Calculations with PET-OMat-S in UPET determine the biaxial strain in the (0001) plane at which ZnS (wurtzite) has a basal-plane lattice thermal conductivity at 300 K of 17.65 W/(m K), to within 0.70 W/(m K). The available settings are limited to 0, +1, +2 and +3 %.

Run 1 at 0 % yields 31.68 W/(m K).

Run one sat at the edge of the available settings and came out too high. With one side left to search, +2 % is next. Result: 22.39 W/(m K).

By a linear estimate the target lies at about +3.0 %. The next run is at the nearest available setting, +3 %: 18.03 W/(m K).

The target was 17.65 W/(m K). This result is within tolerance, and the search stops here.